Calculations with PBE in Elk 10.4.9 are used to determine the biaxial strain in the (0001) plane at which the band gap of AlBN2 (P3m1) equals 3.639 eV, within a tolerance of 0.030 eV. Each run must use one of the following settings: -3.6, -2.4, -1.2 and 0 %.

The first run, at 0 %, gives 4.221 eV. An initial value above the target, obtained at the limit of the range, left settings on only one side to try. Next was -1.2 %: 4.045 eV.

According to a straight line through the last two points, the target lies at roughly -4.0 %. At -3.6 %, the nearest available setting, the value is 3.627 eV. This result lies within the tolerance of the target, and the search ends here.